## Finding the strain along [100] under uniaxial stress at which LiAuIr (Imma) reaches a target density

At which strain along [100] under uniaxial stress does the density of LiAuIr (Imma) reach 12.40 g/cm³, within 0.01 g/cm³? We answer this with PET-OMat-S calculations in UPET 0.3.1. The available runs cover -3.6, -2.4, -1.2 and 0 %, and no other settings.

The calculation at 0 % comes out at 12.25 g/cm³. The current value is too low. We know that stretching a crystal usually lowers its density. That points to -1.2 % as the next setting, and it gives 12.32 g/cm³.

Fitting a straight line through the last two runs gives about -2.6 % for the target. The next run is therefore at -2.4 %, the nearest available setting, and gives 12.39 g/cm³. The result is within the tolerance, and the search is finished after three runs.